Matching a wanted Young's modulus across crystals that contain arsenic

Which of 11 crystals that contain arsenic has a Young's modulus of 64.01 GPa, within 3.00 GPa? We calculate the Young's modulus for one candidate at a time, with r2SCAN+D4 in the unnamed code.

Here is the mean nearest-neighbour distance of each candidate, as known from earlier calculations.

| candidate | structure | mean nearest-neighbour distance (Å) |
|---|---|---|
| Al4AsP3 | Amm2 | 2.37 |
| In3AsP2 | I-4m2 | 2.57 |
| GaAs | zinc blende | 2.44 |
| AlIn3BiAs3 | Amm2 | 2.62 |
| GaIn3BiAs3 | Amm2 | 2.62 |
| Ga4AsP3 | Amm2 | 2.36 |
| GaAlAs2 | R3m | 2.45 |
| Al3BAs4 | P-43m | 2.26 |
| InAs | zinc blende | 2.64 |
| GaInAs2 | P-4m2 | 2.51 |
| Ga3InAs4 | P-43m | 2.48 |

The choice follows a trend from earlier results for crystals that contain arsenic: a larger mean nearest-neighbour distance mostly comes with a lower Young's modulus.

The search begins with Ga3InAs4, at a Young's modulus of 104.18 GPa. Above the target. Next comes AlIn3BiAs3, with a larger mean nearest-neighbour distance of 2.62 Å. It gives 66.26 GPa. That matches the target of 64.01 GPa, and we stop here after two runs.